We look for the pressure that brings the shortest interatomic distance of BaZrO3 (cubic perovskite) to 2.095 Å within 0.002 Å, using PBEsol in the unnamed code. Only -2, -1, 0, 0.3, 0.7, 1.5, 3, 5 and 10 GPa are available as settings for the runs.

A first run at 0 GPa returns 2.090 Å. The current result is too low. We use the fact that pressure usually brings the atoms closer together and choose -2 GPa as the next setting. This run gives 2.099 Å. Through the last two results, a straight line hits the target near -1.11 GPa. At -1 GPa, the nearest setting we can use, we get 2.095 Å. That is close enough to the target 2.095 Å, and the search ends. It takes three runs in total.